The aim is to find, among 14 crystals of 5 elements, one with a band gap of 3.2 eV, within 0.1 eV. Candidates are calculated one by one with PBEsol in SIESTA 5.4.2.

The table lists the formation energy for each candidate, taken from earlier calculations.

| candidate | formation energy (eV/atom) |
|---|---|
| Li16TaNbP8O (R3) | -0.820 |
| HfSiGeSnO8 (Imm2) | -2.295 |
| BaSrVSbO6 (F-43m) | -2.432 |
| GaCuSiSnO6 (R3) | -1.737 |
| BaSrZrPbO6 (P4_2/mmc) | -2.629 |
| Zr4TaNbW2C8 (P-1) | -0.707 |
| Mn2AlInCd2Cu2 (P4mm) | 0.078 |
| Sc4Al2GaInN8 (Cmmm) | -1.488 |
| Li2TaVGa2S8 (C2/m) | -1.049 |
| BaSrZrHfO6 (P4/nmm) | -3.613 |
| ScZr2HfCu4Si8 (I4mm) | -0.562 |
| Ba4HfSnPb2O12 (I4/mmm) | -2.379 |
| AlGaIn3As2P3 (Cm) | -0.291 |
| YSc2GaSiO8 (Cm) | -3.077 |

Within crystals of 5 elements, earlier results indicate that the band gap is mostly smaller where the formation energy is higher. This guides which candidate comes next. The first run, on Ba4HfSnPb2O12, yields 0.4 eV. The value falls short of the target, which points to a lower formation energy. YSc2GaSiO8, with -3.077 eV/atom, gives 3.2 eV. This crystal is the one sought, and the search ends.